Here's a search through 13 crystals of space group P1 for a formation energy of -1.586 eV/atom (tolerance 0.070 eV/atom). Each formation energy is a PBEsol calculation in VASP, done one candidate at a time.

The table below lists the volume per atom of each candidate, as known from earlier calculations.

```
candidate       volume per atom (Å³)
HfW3Se8                        19.37
TaNbSb2                        20.68
Li2Sb2Se3S                     21.92
ZnCdHg10Te12                   29.59
ZrVTeS7                        19.19
BPSO3                          12.84
Si3Sn                          20.66
Ga2CuAgSe4                     23.13
HfTi3Se8                       20.28
Sn3Pb5Te4Se2S2                 29.27
LaScTaNbO8                     12.23
Cs4H4SeS3O16                   16.53
Sc3Al2InN6                     10.54
```

What helps here is that, in earlier results for crystals of space group P1, a larger volume per atom has mostly come with a higher formation energy. So the volume per atom can guide which one to check.

Starting with LaScTaNbO8, the calculated formation energy is -3.193 eV/atom. That's too low, so next is a crystal with a larger volume per atom: Li2Sb2Se3S, at 21.92 Å³. It gives -0.672 eV/atom. Going by a straight line through the last two results, the target sits at roughly 18.41 Å³ in volume per atom. Next is ZrVTeS7 (19.19 Å³), the closest match left, at -0.661 eV/atom. ZrVTeS7 went in the opposite direction to what the volume per atom suggested, so the volume per atom is only a rough guide. Since the result is above the target, I picked a crystal with a smaller volume per atom, BPSO3 with 12.84 Å³, and got -1.806 eV/atom. The value falls short, so the search moves to a larger volume per atom. Cs4H4SeS3O16, with 16.53 Å³, comes out at -1.566 eV/atom. This one meets the target of -1.586 eV/atom, so the search ends here after five runs.